Which of 10 crystals of space group R3m has a shear modulus of 62.9 GPa, to within 2.0 GPa? I answer it with WC in SIESTA, one candidate after another.

The mean nearest-neighbour distance of each candidate is known from earlier calculations and appears in the table below.

| candidate | mean nearest-neighbour distance (Å) |
|---|---|
| GePb2C | 2.441 |
| Hg2TeSe | 2.709 |
| Al2AsP | 2.405 |
| Zn2AsI | 2.488 |
| MgGeN2 | 1.894 |
| KNbO3 | 2.090 |
| ZnAlPSe | 2.379 |
| ZnAlSbSe | 2.531 |
| Al2SbAs | 2.527 |
| Zn2TeSe | 2.509 |

Earlier results for crystals of space group R3m show that those with a larger mean nearest-neighbour distance mostly have a lower shear modulus, and I use that to guide the choice. The first candidate is ZnAlPSe, with a shear modulus of 37.3 GPa. That is too low, so I take a crystal with a smaller mean nearest-neighbour distance next: KNbO3, whose mean nearest-neighbour distance is 2.090 Å. It gives 58.1 GPa. Since the result lies below the target, I pick MgGeN2, whose mean nearest-neighbour distance is smaller at 1.894 Å. It gives 63.1 GPa. This lies within the tolerance, so the search ends with this crystal after three runs.